Calculations with PBEsol+D3(BJ) in GPAW are made for one candidate after another, to find which of 11 crystals of two elements has a band gap of 1.314 eV within 0.200 eV. The crystal structures had been relaxed beforehand with a different method, PBEsol.

Each candidate's mean atomic mass is known beforehand and given in the table.

| candidate | structure | mean atomic mass (u) |
|---|---|---|
| InN | wurtzite | 64.41 |
| GaP | Pa-3 | 50.35 |
| ZnTe | zinc blende | 96.49 |
| CdTe | zinc blende | 120.00 |
| CaH2 | Pnma | 14.03 |
| InP | zinc blende | 72.90 |
| InAs | C2/m | 94.87 |
| MgHg | CsCl type | 112.45 |
| BN | zinc blende | 12.41 |
| ZnSe | P6_3mc | 72.18 |
| CaF2 | Pnma | 26.02 |

Earlier results for crystals of two elements show that those with a higher mean atomic mass mostly have a smaller band gap. This guides the choice of candidates. The first candidate is CaF2, whose band gap comes out as 7.686 eV. The result exceeds the target, so the search turns to a higher mean atomic mass. With MgHg, whose mean atomic mass is 112.45 u, the value is 0.000 eV. By a linear estimate from the last two results, the target corresponds to a mean atomic mass of about 97.67 u. The nearest remaining candidate is ZnTe, at 96.49 u. It gives 1.281 eV. This matches the target of 1.314 eV within the tolerance, so the search is complete.